Finding a crystal with a set mean nearest-neighbour distance among crystals of space group Pmm2

Aim: among 9 crystals of space group Pmm2, find one with a mean nearest-neighbour distance of 2.622 Å (tolerance 0.050 Å). Each candidate is calculated in turn with PET-MAD-S 1.6, using UPET.

Known mean atomic mass for all candidates:

\begin{tabular}{lr}
\hline
candidate & mean atomic mass (u) \\
\hline
Y2HfNb & 112.30 \\
AlGa3Bi3P & 111.76 \\
GaCuTeS & 73.23 \\
SnPbTe2 & 145.28 \\
BeCdSeS & 58.11 \\
TiTaNb2Si4 & 65.87 \\
In2Ag3Au3 & 143.02 \\
Al7GaN8 & 23.17 \\
BSi2N & 20.25 \\
\hline
\end{tabular}

Within crystals of space group Pmm2, earlier results suggest that a higher mean atomic mass mostly means a larger mean nearest-neighbour distance. Candidates picked with that in mind. Started with Al7GaN8. Its mean nearest-neighbour distance comes out at 1.895 Å. Too low, so next a crystal with a higher mean atomic mass: AlGa3Bi3P (mean atomic mass 111.76 u), which gives 2.629 Å. This crystal meets the target of 2.622 Å. Search ended after two runs.